We sought the share of Cl replaced by Br at which the maximum zone-centre vibration frequency of CsCl (CsCl type) reaches 75.49 cm⁻¹, within 2.00 cm⁻¹, using PBEsol calculations in VASP. Calculations are available only at 0, 33.3, 66.7 and 100 %.

At 0 %, the first calculation gave 115.50 cm⁻¹. Starting at the limit of the range, the first run gave too high a value. The remaining settings all lie on one side of it. Of these, 66.7 % comes next. Its run gives 91.90 cm⁻¹. A further step in the same direction, to 100 %, gave 75.31 cm⁻¹. This lies within the tolerance of the target value. No further runs are needed. An interpolation between the runs places the exact value of 75.49 cm⁻¹ at about 99.6 %.